Searching crystals that contain gallium for a target volume per atom

Among 10 crystals that contain gallium, the aim is to find a crystal with a volume per atom of 24.24 Å³, within 0.80 Å³. The calculations use PBE in VASP 6.6.1 and treat one candidate at a time.

For every candidate, the mean atomic mass is known in advance. The values are as follows.

```
candidate	structure	mean atomic mass (u)
Ga3I2	P-6m2	92.6
Al2GaAs3	P1	58.1
Ga4AsN3	P-43m	49.5
Ga2O3	P-3m1	37.5
Ga5Mo	P4/mmm	74.1
GaIn3P4	Cmmm	67.3
GaAs	P4_2/mmc	72.3
CrGaPd3	cubic perovskite	88.2
GaSb2	Cmcm	104.4
GaIn3P2	P6/mmm	79.4
```

Since earlier results for crystals that contain gallium show a higher mean atomic mass mostly going with a larger volume per atom, the mean atomic mass is used to guide the choice.

GaIn3P2 is calculated first. Its volume per atom is 33.48 Å³. This is too high, so a crystal with a lower mean atomic mass is next: Al2GaAs3, whose mean atomic mass is 58.1 u. It gives 23.60 Å³. This crystal is the one that was looked for, and the search ends after two runs.